This experiment searches 11 crystals that contain arsenic for a transverse speed of sound of 1.93 km/s, allowing 0.05 km/s either way. Each candidate is calculated separately with SevenNet-l3i5+D3(BJ), using SevenNet 0.13.0.

For each candidate, the table lists the mean nearest-neighbour distance obtained in earlier calculations.

```
candidate,structure,mean nearest-neighbour distance (Å)
Al5Ga2InSb4As4,P1,2.53
Al4GaAsP4,I-4,2.36
Al2In3As3P2,R3m,2.47
Al4As3P,P3m1,2.41
InAs,wurtzite,2.64
In2AsP,P-4m2,2.59
GaIn5Sb3As3,Cm,2.64
Al4GaAs4P,I-4,2.41
Al2GaInSbAs3,Cm,2.51
Ga3In2SbAs4,R3m,2.54
CaLiGaAs2,P3m1,2.56
```

For crystals that contain arsenic, earlier results suggest that the mean nearest-neighbour distance and the transverse speed of sound mostly move in opposite directions. Candidates with a larger mean nearest-neighbour distance are therefore expected to have a lower transverse speed of sound.

We start with In2AsP. Its transverse speed of sound comes out as 2.33 km/s. The result lies above the target, which points to a larger mean nearest-neighbour distance. The next candidate is InAs, with 2.64 Å, and it gives 1.94 km/s. This value satisfies the tolerance, and the search among the crystals stops with this one.